**Finding the pressure that gives Cs2PdC2 (P-3m1) the wanted maximum zone-centre phonon frequency without LO shift**

I wanted to find the pressure at which Cs2PdC2 (P-3m1) had a maximum zone-centre phonon frequency without LO shift of 1840.3 cm⁻¹, to within 2.0 cm⁻¹, and ran PBE calculations in GPAW to find it. The set of settings open to calculation was 0, 0.5, 1 and 2 GPa, and nothing else.

Starting at 0 GPa, I got 1810.7 cm⁻¹. The result from the first run, made at an end setting, was too low. Because no setting existed past that end, the search could only continue in one direction, and 1 GPa gave 1826.5 cm⁻¹. Drawing a straight line through the last two results put the target at roughly 1.87 GPa, so I ran the closest available setting, 2 GPa. It gave 1840.8 cm⁻¹. With that run inside the tolerance, the search was complete after three runs.